The question is which strain along [010] under uniaxial stress gives WMoSe4 (Pmmn) a band gap of 0.825 eV, to within 0.005 eV. I answered it with PBE+D3(BJ) calculations in the unnamed plane-wave code. Runs are only available at -1, -0.5, 0, +0.5 and +1 %.

Starting at 0 %: 0.796 eV. That is too low, and one run doesn't tell which way to go, so I tried -0.5 %: 0.771 eV.

A straight line through the last two runs reaches the target at about +0.58 %. The nearest available setting is +0.5 %, which gives 0.822 eV. That is within the tolerance, so the search stops here.

All runs, in the order they were made:

| strain (%) | band gap (eV) |
|---|---|
| 0 | 0.796 |
| -0.5 | 0.771 |
| 0.5 | 0.822 |